### Crystals of three elements: a search on minimum direct gap

We look for a crystal among 16 crystals of three elements with a minimum direct gap of 1.09 eV. A deviation of up to 0.07 eV is accepted. Each candidate is calculated separately with VASP 6.6.1 at the vdW-DF-cx level. We already have formation energies for all candidates from earlier calculations. They are listed below.

```
candidate,structure,formation energy (eV/atom)
GaInN2,P3m1,-0.2589
ScAuO2,R-3m,-2.3392
Hf5SiN8,R-3m,-1.5602
Si5Ge6Sn,Cm,0.0563
InSbSe3,R3m,-0.3869
SiGe5N8,R-3m,-0.2840
GeSb2Se4,R3m,-0.2627
InAlN2,R-3m,-0.5432
HgPbS2,P-4m2,-0.2280
YGaN2,P3m1,-0.9669
NbAu3Se4,P-43m,-0.2279
NbCu3Se4,P-43m,-0.4511
NbAg3Se4,P-43m,-0.3142
ScAuSe2,R-3m,-0.9626
Mo2SeS3,P3m1,-0.9608
Si3Ge5Sn2,Imm2,0.0556
```

Among crystals of three elements, a higher formation energy mostly goes with a smaller minimum direct gap. This comes from earlier results. It helps us pick the next candidate.

The search begins with ScAuO2, which gives 1.89 eV. This is too high. So we pick a crystal with a higher formation energy: Hf5SiN8, at -1.5602 eV/atom. It gives 1.24 eV. The result is above the target. The next candidate should have a higher formation energy. We take ScAuSe2, whose formation energy is -0.9626 eV/atom, and get 1.04 eV. The result is close enough to the target. So this crystal is the one we wanted.